We look for the share of P replaced by As at which the transverse speed of sound of In4SbP3 (P-43m) equals 2.358 km/s, allowing a tolerance of 0.010 km/s. The answer comes from calculations with LDA in CP2K. Keep in mind that runs exist only for 0, 33.3, 66.7 and 100 %, so the answer must be one of these settings.

The first run, at 100 %, gives 2.106 km/s. Run one used an extreme setting and fell short of the target. With only one direction left to try, 66.7 % came next and gave 2.179 km/s. The last step went the right way but not far enough, so the next run goes further, to 33.3 %. It gives 2.261 km/s. The value came closer to the target but did not reach it, so the next run is at 0 %, further along. The result is 2.352 km/s. The run at 0 % gives 2.352 km/s, which meets the target. In total the search needed four runs.